### Which of the films that contain silicon has the wanted work function?

Which of 11 films that contain silicon has a work function of 4.764 eV, within 0.050 eV? To answer this, we calculate the work function with r2SCAN in the unnamed plane-wave code, one candidate at a time.

We begin with what is already known. Earlier calculations provide the mean nearest-neighbour distance for every candidate, and these values are collected here.

| candidate | crystal structure | film | mean nearest-neighbour distance (Å) |
|---|---|---|---|
| HfTiSi4(010) | Amm2 | 5.4 Å | 2.497 |
| CaCo2Si2(100) | – | 10 Å, Co at the surface | 2.375 |
| Si2GeC(11-20) | P3m1 | 5.1 Å | 1.978 |
| SrSi2(001) | P4_332 | 6.5 Å | 2.625 |
| LaNiSi(100) | I4_1md | 6.3 Å | 2.525 |
| NiPdSiGe(100) | Pmn2_1 | 10.0 Å | 2.334 |
| YCu2Si2(100) | I4/mmm | 3.9 Å | 2.451 |
| Y2Sc2Si3(11-20) | P-6m2 | 7.1 Å | 2.662 |
| ThSi2(110) | I4_1/amd | 4.3 Å | 2.622 |
| CoIrSiGe(001) | P2_1 | 14.1 Å | 2.332 |
| Ti3MoSi2C6(100) | C2 | 9.7 Å | 1.900 |

Earlier results for films that contain silicon show that those with a larger mean nearest-neighbour distance mostly have a smaller work function, and this guides the choice of candidates.

The search starts with Si2GeC(11-20), which gives 5.179 eV.

This is above the target. A larger mean nearest-neighbour distance should help. CoIrSiGe(001) has a mean nearest-neighbour distance of 2.332 Å, and its result is 4.734 eV.

With this result the search ends: this crystal is the one that was looked for.